Among 11 crystals that contain oxygen, the crystal with a density of 4.1 g/cm³, within 0.1 g/cm³, was searched for by calculating candidates individually with PBE+U in SIESTA 5.4.2.

The candidates and their known mean atomic masses are listed in the table below.

```json
[
  {"candidate": "YCuO2", "structure": "R-3m", "mean atomic mass (u)": 46.1},
  {"candidate": "SrCaHf2O6", "structure": "Imm2", "mean atomic mass (u)": 58.1},
  {"candidate": "CrWO6", "structure": "P4mm", "mean atomic mass (u)": 41.5},
  {"candidate": "CdSeO4", "structure": "Cmcm", "mean atomic mass (u)": 42.6},
  {"candidate": "ZnO", "structure": "rock salt", "mean atomic mass (u)": 40.7},
  {"candidate": "Li2NbVO6", "structure": "R-3", "mean atomic mass (u)": 25.4},
  {"candidate": "La2YCu3O6", "structure": "C2/m", "mean atomic mass (u)": 54.4},
  {"candidate": "LiInW2O8", "structure": "P2", "mean atomic mass (u)": 51.5},
  {"candidate": "V2Mn2O7", "structure": "C2/m", "mean atomic mass (u)": 29.4},
  {"candidate": "TiSi2SnO8", "structure": "Immm", "mean atomic mass (u)": 29.2},
  {"candidate": "GeO2", "structure": "P3_121", "mean atomic mass (u)": 34.9}
]
```

Earlier data for crystals that contain oxygen suggest that the mean atomic mass and the density vary together: where the mean atomic mass is higher, the density is mostly higher as well. The choice of candidates followed this pattern. The initial candidate was CdSeO4, whose density came out at 4.8 g/cm³. The result lies above the target. The next candidate, GeO2, has a lower mean atomic mass (34.9 u) and gave 4.2 g/cm³. As the value lies within the tolerance, this is the crystal sought, found after two runs.